Goal: a minimum direct gap of 0.586 eV for Ga3InSe3S (P3m1), within 0.050 eV, by choosing the biaxial strain in the (0001) plane. Method: PBE+D3(BJ), run in GPAW. Runs are available only at -2.4, -1.2, 0, +1.2 and +2.4 %.

At 0 %, the first run yields 0.798 eV. The value lies above the target. One point does not fix the direction. So we try −2.4 % next, which gives 1.309 eV. Draw a straight line through the last two results. It meets the target near +1.0 %. We run the nearest setting, +1.2 %, and get 0.551 eV. The target is reached at +1.2 %, with 0.551 eV. This took three runs.